Search over biaxial strain in the (001) plane for a set maximum zone-centre phonon frequency without LO shift of GaAs (zinc blende)

The maximum zone-centre phonon frequency without LO shift of GaAs (zinc blende) should come to 252.51 cm⁻¹ (tolerance 0.50 cm⁻¹). The biaxial strain in the (001) plane is varied, and each setting is calculated with PBE in VASP. Calculations are limited to -2.4, -1.6, -0.8 and 0 %.

Starting at -2.4 %, the calculation gives 261.75 cm⁻¹. First run used the outermost setting, and the value was too high. That leaves settings on one side only. Next: -1.6 %, which gives 258.67 cm⁻¹. A straight line through the last two runs reaches the target at about 0.00 %. The nearest available setting is 0 %, which gives 252.30 cm⁻¹. This meets the target of 252.51 cm⁻¹. Search ends.